The biaxial strain in the (10-10) plane at which K3NaCr2O8 (P-3m1) reaches a target volume per atom

The aim here is to find the biaxial strain in the (10-10) plane that gives K3NaCr2O8 (P-3m1) a volume per atom of 15.28 Å³ within 0.04 Å³. All calculations were done with PBEsol in VASP 6.6.1. Only -2, -1, 0, +1 and +2 % can be used as settings.

At 0 %, the first calculation yields 15.70 Å³. The value so far is too high. Since stretching a crystal usually gives it more volume, I moved to -2 %, which gave 15.29 Å³. That is close enough to the target of 15.28 Å³, and no further runs were needed.